The task is to find the biaxial strain in the (001) plane that gives Cd2SeSO8 (Amm2) a band gap of 3.86 eV within 0.01 eV. Each run is an HSE06@PBE calculation in GPAW 26.7.0. Before these calculations, the structures had been relaxed with PBE. The set of possible settings is fixed: -1.6, -0.8, 0, +0.8 and +1.6 %.

The first run is at +1.6 % and gives 3.83 eV. The opening run was at the limit of the settings and gave too low a value. All other settings are therefore on the same side, and +0.8 % came next. It returned 3.86 eV. That result is within the tolerance of the target, which ends the search.